### Tuning the Fermi velocity of TiTaCN (R3m) by varying the pressure

This section finds the pressure that gives TiTaCN (R3m) a Fermi velocity of 7.01 ×10⁵ m/s, within 0.01 ×10⁵ m/s. All runs used LDA as implemented in GPAW 26.7.0. Only 0, 2, 4 and 6 GPa are available as settings for the runs.

A first calculation at 4 GPa yields 7.04 ×10⁵ m/s. The value is too high, and one run does not show which way to go. A run at 2 GPa gives 6.99 ×10⁵ m/s. 2 GPa and 4 GPa are adjacent settings, and the target of 7.01 ×10⁵ m/s falls between their results. Neither result lies within the tolerance. The search therefore ends without a match. The nearest result is 6.99 ×10⁵ m/s, from 2 GPa. By linear interpolation, the target would be reached near 2.8 GPa.